We looked for the share of In replaced by Al at which the longitudinal speed of sound of InP (zinc blende) comes to 5.18 km/s, allowing a tolerance of 0.20 km/s. Each run used PBE in GPAW. Calculations are available only at the following settings: 0, 25, 50, 75 and 100 %.

A first calculation at 0 % yields 4.74 km/s. The first run sat at one end of the available settings and its value came out too low. That leaves only the settings on one side, so the next run uses 50 %, which gives 5.83 km/s. A straight-line estimate through the last two runs lands at about 20 %. Since 25 % is the nearest available setting, that was run next, giving 5.21 km/s. That is close enough to the target of 5.18 km/s, and the search ends.

The following table gathers the runs described above, listed in the sequence in which they were made.

| share replaced (%) | longitudinal speed of sound (km/s) |
|---|---|
| 0 | 4.74 |
| 50 | 5.83 |
| 25 | 5.21 |